Among 15 films with (110) faces, we look for one with a maximum atomic spin moment of 0.490 μB, within 0.100 μB. We calculate candidates one by one with PBE in SIESTA. All structures here are relaxed beforehand with PBEsol. Earlier calculations give the density of states near the Fermi level of each candidate:

| candidate | crystal structure | film | DOS within 0.2 eV of the Fermi level (states/eV per atom) |
|---|---|---|---|
| Ni2Cu3(110) | I4/mmm | 3.5 Å | 1.18 |
| MnFe2Ni3(110) | Pmmm | 8.1 Å | 0.81 |
| AlCoCu(110) | half-Heusler | 9.7 Å | 0.83 |
| V2FeRu(110) | P4/mmm | 8.3 Å | 1.07 |
| NiAg(110) | CsCl type | 12.7 Å | 1.37 |
| CoNiPd2(110) | – | 8 Å, Co at the surface | 1.62 |
| MnCoNiPd(110) | Pmm2 | 8.5 Å | 0.90 |
| CoNiCu(110) | I4mm | 3.5 Å | 1.05 |
| CoAg(110) | P4/nmm | 7.7 Å | 0.61 |
| Fe2NiSi(110) | F-43m | 5.9 Å | 0.74 |
| ZnFeNi2(110) | Pmmm | 6.1 Å | 0.72 |
| FeRu2Sn(110) | Heusler | 6.5 Å | 1.03 |
| TiCo2Sn(110) | Heusler | 8.5 Å | 0.76 |
| MnAu2(110) | I4/mmm | 11.8 Å | 0.44 |
| Mn2ZnNi(110) | P4/mmm | 4.1 Å | 0.67 |

Earlier results for films with (110) faces show that those with a higher density of states near the Fermi level mostly have a smaller maximum atomic spin moment. We use this to guide the choice.

For Fe2NiSi(110), our first candidate, the maximum atomic spin moment is 2.953 μB.

Since the value lies above the target, we move to a higher density of states near the Fermi level and take NiAg(110), at 1.37 states/eV per atom. It yields 0.514 μB.

With this crystal the search is complete after two runs, since it is the one we are looking for.